Searching among crystals that contain phosphorus for a crystal with a set minimum direct gap

Goal: one of 10 crystals that contain phosphorus with a minimum direct gap of 0.40 eV, within 0.07 eV. Candidates are calculated singly with LDA in FLEUR. For the structures, I used the result of a relaxation with PBE+D3(BJ) done before these runs.

Below, each candidate is listed with its mean atomic mass, which I already have.

```json
[
  {"candidate": "AlP (R-3m)", "mean atomic mass (u)": 29},
  {"candidate": "InP (R-3m)", "mean atomic mass (u)": 73},
  {"candidate": "SiPBr (Ima2)", "mean atomic mass (u)": 46},
  {"candidate": "AlBPN (R3m)", "mean atomic mass (u)": 21},
  {"candidate": "AsPSe3 (C2/m)", "mean atomic mass (u)": 69},
  {"candidate": "CaMgPI (R3m)", "mean atomic mass (u)": 56},
  {"candidate": "LiYPCl (R3m)", "mean atomic mass (u)": 41},
  {"candidate": "AlInPCl (R3m)", "mean atomic mass (u)": 52},
  {"candidate": "BP (R-3m)", "mean atomic mass (u)": 21},
  {"candidate": "CdPTe3 (C2/m)", "mean atomic mass (u)": 105}
]
```

The choice follows what earlier results show for crystals that contain phosphorus, namely that the minimum direct gap tends to fall as the mean atomic mass rises.

1. First I calculate CaMgPI and get 2.25 eV.
2. Above the target. A crystal with a higher mean atomic mass comes next, CdPTe3 with 105 u, giving 0.45 eV.

This is the crystal I was looking for, so the search ends here.